Which strain along [110] under uniaxial stress puts the volume per atom of GeSn3C2 (I-4m2) at 20.29 Å³, allowing 0.01 Å³ either way? Runs with PBE in GPAW 26.7.0 provide the answer. The calculations could be run only at -0.75, 0, +0.75 and +1.5 %.

At 0 %, the first calculation yields 20.23 Å³. The value stands too low at this point. Because stretching a crystal usually gives it more volume, the right move is clear. The search goes to +1.5 %. There it finds 20.35 Å³. Following a straight line through the last two points leads to about +0.75 %. The nearest setting on offer is +0.75 %, and it yields 20.29 Å³. That counts as a match for 20.29 Å³. The search stops after three runs.